# Finding the biaxial strain in the (001) plane that gives ZrSO (P4/nmm) a target maximum zone-centre phonon frequency without LO shift

We want to find the biaxial strain in the (001) plane at which ZrSO (P4/nmm) has a maximum zone-centre phonon frequency without LO shift of 562.6 cm⁻¹, to within 2.0 cm⁻¹, using PBE in the unnamed code. Runs are only possible at the following settings: -1, 0, +1 and +2 %.

At 0 %, the first calculation yields 549.6 cm⁻¹. This is too low, and a single run does not tell us which way to go, so a second run is made at +2 %. It gives 523.4 cm⁻¹. A straight line through the last two runs reaches the target at about -1.0 %. The nearest available setting is -1 %, and it gives 563.2 cm⁻¹. This lies within the tolerance of the target, so the search ends here, after three runs.

For reference, all of these runs are collected here in the order in which they were made.

<table>
<tr><th>strain (%)</th><th>max. phonon at Γ, no LO shift (cm⁻¹)</th></tr>
<tr><td>0</td><td>549.6</td></tr>
<tr><td>2</td><td>523.4</td></tr>
<tr><td>-1</td><td>563.2</td></tr>
</table>